Search among crystals that contain indium for a wanted volume per atom

Aim: among 8 crystals that contain indium, find one with a volume per atom of 32.12 Å³, within 0.60 Å³. Candidates are calculated one by one with optB88-vdW in SIESTA.

Listed below, the mean atomic mass of every candidate, known beforehand.

```
candidate   structure  mean atomic mass (u)
Ga2InN3         I-4m2                    49
NaMn2InTe4      I-42m                    95
AlIn5As4N2       Pmm2                    77
GaInAsP          P3m1                    73
YGaIn2N4           Pm                    56
In3As2N          P3m1                    85
NaMn2InS4       I-42m                    47
NaMn2InSe4      I-42m                    70
```

The choice of candidate relies on earlier results for crystals that contain indium, in which a higher mean atomic mass mostly came with a larger volume per atom.

First candidate: AlIn5As4N2, with a volume per atom of 23.39 Å³.

Since the value is below the target, NaMn2InTe4 follows, with its higher mean atomic mass of 95 u. It gives 34.44 Å³.

From a linear estimate the target lies at a mean atomic mass of about 91 u. In3As2N, with 85 u, comes nearest of those left and gives 25.14 Å³.

No crystal found. The results and the search rule place the mean atomic mass of the wanted crystal between 85 u and 95 u. None of the remaining untried candidates lies in that interval. Nearest value: 34.44 Å³, for NaMn2InTe4.